The 10 crystals that contain cobalt are searched for a transverse speed of sound of 2.42 km/s, within 0.04 km/s, by calculating one candidate at a time with SevenNet-0 in SevenNet 0.13.0. Each candidate's mean atomic mass is known beforehand and listed below.

| candidate | structure | mean atomic mass (u) |
|---|---|---|
| TaCo5IrMo | Amm2 | 95.5 |
| Cd2Co6CN | P4/mmm | 60.4 |
| ZrCoO3 | R3c | 39.6 |
| FeCo2Pd | P4mm | 70.0 |
| Co3Pd | Imm2 | 70.8 |
| CoPt3Si4 | P2_1/m | 94.6 |
| CoAg2GeSe4 | Pmn2_1 | 82.9 |
| FeCoPt2 | Pmmm | 126.2 |
| CoSiGe | P4/mmm | 53.2 |
| TaAlCoNi | P4mm | 81.4 |

The choice is guided by earlier results for crystals that contain cobalt: where the mean atomic mass is higher, the transverse speed of sound is mostly lower. First candidate: FeCoPt2, giving 2.07 km/s. Too low, hence a lower mean atomic mass. TaCo5IrMo, at 95.5 u, gives 2.00 km/s. The result for TaCo5IrMo moved away from the target, against the rule of thumb, so mean atomic mass is not all that counts. The search goes on. To bring the value up, Co3Pd with a lower mean atomic mass (70.8 u) is calculated next: 2.40 km/s. With the result inside the tolerance of the target, this crystal is the one sought. The search took three runs.